We determine the pressure at which the change in volume per atom of Ba2Hf2SO5 (Pmmm) reaches -6.1 %, within 0.3 %, using PBE calculations in VASP 6.6.1. Calculations are available only at 3, 6, 9 and 12 GPa.

The first run, at 6 GPa, gives -4.2 %. With the value too high and only one point available, the direction is unclear. A second run at 3 GPa gives -2.2 %. A straight line through the two most recent points meets the target near 8.8 GPa. The run at 9 GPa, the nearest possible setting, yields -6.0 %. This meets the target: at 9 GPa, the value is -6.0 %.

All runs are collected in the table below, in the order of execution.

| pressure (GPa) | change in volume (%) |
|---|---|
| 6 | -4.2 |
| 3 | -2.2 |
| 9 | -6.0 |